### Films that contain magnesium and the search for a wanted ionisation energy

We look among 10 films that contain magnesium for one whose ionisation energy equals 6.021 eV to within 0.100 eV. Each candidate in turn receives an LAK calculation in VASP 6.6.1. We take the crystal structures from relaxations carried out beforehand with PBE. Previous calculations provide the band gap of all candidates, and the following table summarizes them.

```
candidate	crystal structure	film	band gap (eV)
MgTe2(111)	Pa-3	12.3 Å	1.0
MgTiO3(0001)	–	9 Å, Ti at the surface	2.7
MgSe(110)	rock salt	11.7 Å	1.9
MgHfN2(110)	I-42d	8.6 Å	1.4
CaMgF4(010)	Cmmm	10.7 Å	6.1
MgCdS2(11-20)	P3m1	8.2 Å	3.1
MgSiN2(11-20)	P3m1	9.3 Å	2.2
Mg4CdSe5(11-20)	R3m	6.4 Å	2.9
Mg2TiSnO6(0001)	–	9 Å, Sn at the surface	2.5
MgV2O6(010)	C2/m	3.5 Å	2.8
```

Within films that contain magnesium, a crystal with a larger band gap mostly also has a higher ionisation energy, according to earlier results. The choice of the next candidate rests on this.

1. We take MgCdS2(11-20) first and obtain an ionisation energy of 6.736 eV.
2. Too high a value calls for a smaller band gap. With 2.5 eV, Mg2TiSnO6(0001) fits, and its calculation yields 5.965 eV.

Mg2TiSnO6(0001) reaches 6.021 eV within the tolerance, at 5.965 eV. This ends the search.